Objective: one of 10 films that contain carbon with a surface energy of 1.8 J/m², to within 0.1 J/m². Method: PBE in VASP 6.6.1, one candidate per run.

From earlier calculations, the candidates have the following mean nearest-neighbour distances:

| candidate | crystal structure | film | mean nearest-neighbour distance (Å) |
|---|---|---|---|
| ZrHf2CN2(10-10) | P-3m1 | 8.4 Å | 2.14 |
| SrCO3(001) | Pnma | 12.7 Å | 1.55 |
| TaSiC2(11-20) | R3m | 9.6 Å | 1.92 |
| NbMoCN(11-20) | P3m1 | 5.9 Å | 2.07 |
| VAlC2(11-20) | P3m1 | 6.8 Å | 1.89 |
| TiWC2(10-10) | R-3m | 3.5 Å | 2.05 |
| CaCN2(11-20) | R-3m | 5.6 Å | 1.52 |
| TaW2CN2(010) | Amm2 | 17.6 Å | 2.17 |
| TiNb2CN2(10-10) | P-3m1 | 5.4 Å | 1.99 |
| Zr4C3N(11-20) | R-3m | 5.0 Å | 2.27 |

Among films that contain carbon, previous calculations indicate that those with a larger mean nearest-neighbour distance mostly have a higher surface energy, which is used to select the next candidate.

1. Initial candidate: TiNb2CN2(10-10), with 2.3 J/m².
2. This is above the target, so the next candidate has a smaller mean nearest-neighbour distance: VAlC2(11-20), with a mean nearest-neighbour distance of 1.89 Å. It gives 1.9 J/m².

The crystal therefore matches the target of 1.8 J/m² within tolerance, after two runs.